Target: a mean nearest-neighbour distance of 1.7778 Å for LiO (P6_3/mmc), within 0.0008 Å. Calculations with r2SCAN in the unnamed plane-wave code search over shear strain between [0001] and [11-20]. Available settings for runs: 0, +1.5, +3 and +4.5 %, and none in between.

At 0 %, the result is 1.7834 Å. The first run used the extreme setting and gave a value that is too high, so only settings on one side remain. The next is +3 %, which gives 1.7729 Å. A straight line through the last two runs reaches the target at about +1.6 %. The nearest available setting, +1.5 %, gives 1.7781 Å. That is close enough to 1.7778 Å, within tolerance, so no further run is made.

Run log, in the order the calculations were made:

```json
[
  {"strain (%)": 0, "mean nearest-neighbour distance (Å)": 1.7834},
  {"strain (%)": 3, "mean nearest-neighbour distance (Å)": 1.7729},
  {"strain (%)": 1.5, "mean nearest-neighbour distance (Å)": 1.7781}
]
```